# Searching point defects in crystals that contain silicon for a target maximum gap near the Fermi level

Which of 11 point defects in crystals that contain silicon has a maximum gap near the Fermi level of 0.630 eV, within 0.100 eV? Maximum gap near the Fermi level is calculated one candidate at a time with r2SCAN in VASP. The table gives the change in volume per atom of each candidate, taken from earlier calculations.

```
candidate	crystal structure	defect	change in volume (%)
Si3Ge5Sn2	C2	6.67% C	-4.094
Hf2Si3C5	R3m	V-doped, cell of 30 atoms	-2.447
SiS2	P2_1/c	Bi-doped, cell of 36 atoms	3.896
ScTaSi2O8	I-4m2	Ge-doped, cell of 36 atoms	1.429
HfSiC2	R3m	La-doped, cell of 28 atoms	2.930
Si3GeO8	C2	Al-doped, cell of 24 atoms	3.795
Sc2Si2O7	C2/m	25% Pb	4.017
SiGe5C6	P31m	B-doped, cell of 36 atoms	0.988
Si3Ge2	Cm	Sb-doped, cell of 30 atoms	1.766
Na2CdSiO4	C222_1	In-doped, cell of 32 atoms	2.914
Si4Sn	C2/m	Bi-doped, cell of 30 atoms	0.465
```

The choice is guided by earlier results for point defects in crystals that contain silicon: where the change in volume per atom is larger, the maximum gap near the Fermi level is mostly larger. The first candidate, Bi-doped SiS2, gives 1.959 eV. The result is too high, so Sb-doped Si3Ge2 follows, its change in volume per atom smaller at 1.766 %. Result 0.664 eV. That meets the target. The search ends with this crystal after two runs.